Looking through crystals of space group I-4m2 for the required density of states near the Fermi level

The task is to find, among 11 crystals of space group I-4m2, a crystal whose density of states near the Fermi level is 0.378 states/eV per atom to within 0.010 states/eV per atom. Each candidate is calculated separately using GPAW 26.7.0 with r2SCAN. For the structures I used geometries previously relaxed with PBEsol. The following table lists the known mean atomic mass for each candidate.

```json
[
  {"candidate": "Si3GeC2", "mean atomic mass (u)": 30.15},
  {"candidate": "TaAlGa2", "mean atomic mass (u)": 86.84},
  {"candidate": "HfTaNiSi2", "mean atomic mass (u)": 94.86},
  {"candidate": "GaSb", "mean atomic mass (u)": 95.74},
  {"candidate": "CdTe", "mean atomic mass (u)": 120.00},
  {"candidate": "Si5C", "mean atomic mass (u)": 25.41},
  {"candidate": "ZrTiSe4", "mean atomic mass (u)": 75.83},
  {"candidate": "HfCoNiSi2", "mean atomic mass (u)": 70.46},
  {"candidate": "Al2GaAsN2", "mean atomic mass (u)": 37.77},
  {"candidate": "SiGe", "mean atomic mass (u)": 50.36},
  {"candidate": "RbMnTe2", "mean atomic mass (u)": 98.90}
]
```

Earlier results for crystals of space group I-4m2 show that those with a higher mean atomic mass mostly have a higher density of states near the Fermi level, and I used this to guide my choice.

The first candidate is GaSb, with a density of states near the Fermi level of 0.354 states/eV per atom. The value is below the target. I therefore chose RbMnTe2, with its higher mean atomic mass of 98.90 u, and got 0.373 states/eV per atom. This crystal meets the target of 0.378 states/eV per atom, and I stopped the search here.